**The mean nearest-neighbour distance of Sb (Pm-3m) as a function of the pressure**

For Sb (Pm-3m), the mean nearest-neighbour distance depends on the pressure. The aim is a mean nearest-neighbour distance of 3.132 Å, within 0.002 Å. We calculate it with LAK in VASP. Calculations are available only at the following settings: 0, 0.5, 1 and 1.5 GPa.

The first run, at 0 GPa, gives 3.158 Å. The current value is too high. We recall that pressure usually brings the atoms closer together. This points to 1 GPa as the next setting, and the calculation gives 3.138 Å. A linear estimate from the last two results points to about 1.30 GPa. We take the closest setting, 1.5 GPa, and obtain 3.129 Å. Neither 1 GPa nor 1.5 GPa gives a result within the tolerance, although the target of 3.132 Å lies between them. No other setting lies in between. The closest result is 3.129 Å, from 1.5 GPa. A straight line between the two points meets the target near 1.33 GPa.